### Which of the crystals that contain gallium comes closest to the wanted electronic permittivity

Which of 11 crystals that contain gallium has an electronic permittivity of 3.404, within 0.200? The electronic permittivity is calculated with r2SCAN+D3(BJ)-ATM in the unnamed code, one candidate at a time. The structures used here are those obtained by relaxation with r2SCAN.

Earlier calculations provide the following band gap for the candidates.

```
candidate           band gap (eV)
Ga2TeSeS (Cc)                 2.3
Ga2TeS2 (I4_1md)              2.5
Ga2SiGeO7 (Cm)                3.6
Ga2O3 (R-3c)                  3.6
AlGa3InBP6 (P1)               1.5
GaCd2AgS4 (I-42m)             1.5
Ga2O3 (C2/m)                  3.0
Al2Ga2As3P (P-4m2)            1.6
Ga2InAg3S6 (C2/m)             1.4
Al2Ga3InP6 (C2)               1.9
ScGaSiGeO7 (P1)               4.6
```

In earlier results for crystals that contain gallium, the band gap and the electronic permittivity mostly move in opposite directions: a larger band gap comes with a lower electronic permittivity. The search uses this. For the first candidate, Ga2O3 (C2/m), the calculated electronic permittivity is 3.773. A value above the target calls for a larger band gap. The choice is Ga2SiGeO7, whose band gap is 3.6 eV, and its result is 3.321. This is the crystal sought. The search ends after two runs.